Which of 13 gold-doped crystals has a change in volume per atom of 2.9 %, within 0.1 %? Candidates are calculated one by one with PBEsol in the unnamed plane-wave code. Distance to the site's neighbours of the candidates, from earlier calculations:

```
candidate  crystal structure                      defect  mean distance to neighbours (Å)
ThOs2Si2              I4/mmm  Au-doped, cell of 25 atoms                           2.5215
MgTiGeO5                Amm2  Au-doped, cell of 48 atoms                           2.2971
BeO                 P4_2/mnm  Au-doped, cell of 64 atoms                           2.0890
SnPbSe2                   P1  Au-doped, cell of 24 atoms                           2.9172
TaAlCoRu                P4mm  Au-doped, cell of 32 atoms                           2.8663
In2Ag                 I4/mcm  Au-doped, cell of 24 atoms                           2.9056
BiFeO3                   R3c  Au-doped, cell of 40 atoms                           2.1899
AlPt3                 P4/mbm  Au-doped, cell of 32 atoms                           2.8331
Mg2CdSeS2             Cmc2_1  Au-doped, cell of 36 atoms                           2.5175
FeAl2O4               spinel  Au-doped, cell of 28 atoms                           2.1465
VIr3                  I4/mmm  Au-doped, cell of 32 atoms                           2.7449
In2O3                   R-3c  Au-doped, cell of 30 atoms                           2.2138
OsMo3                  Pm-3n  Au-doped, cell of 32 atoms                           2.8102
```

The choice follows a trend seen before in gold-doped crystals. A larger distance to the site's neighbours there mostly means a smaller change in volume per atom.

Au-doped In2O3 is run first and gives 0.3 %. This lies below the target. A crystal with a smaller distance to the site's neighbours is tried next: Au-doped BeO, at 2.0890 Å. The result is 3.5 %. The last two points, joined by a straight line, reach the target at distance to the site's neighbours ≈ 2.1124 Å. Next Au-doped FeAl2O4 (2.1465 Å): 2.9 %. The result is close enough to 2.9 %, so this crystal is the one. Search finished.